Setting the in-plane stress of Pd2Pt2Si3Ge (Pm) by biaxial strain in the (001) plane

Sought here is the biaxial strain in the (001) plane at which Pd2Pt2Si3Ge (Pm) attains an in-plane stress of -2.2 GPa, within 0.2 GPa, as calculated with PET-OMAD-S in UPET. For this search, the permitted settings are -1, -0.5, +0.5 and +1 % and no others.

A first run at +0.5 % results in 1.1 GPa. Because more stretching needs more tensile stress, a value that is too high calls for a move toward -0.5 %. The run there gives -1.1 GPa. From a linear estimate through the last two runs, the target lies at about -1.00 %. The closest setting, -1 %, gives -2.1 GPa. The target of -2.2 GPa is met within the tolerance, and no further runs are needed.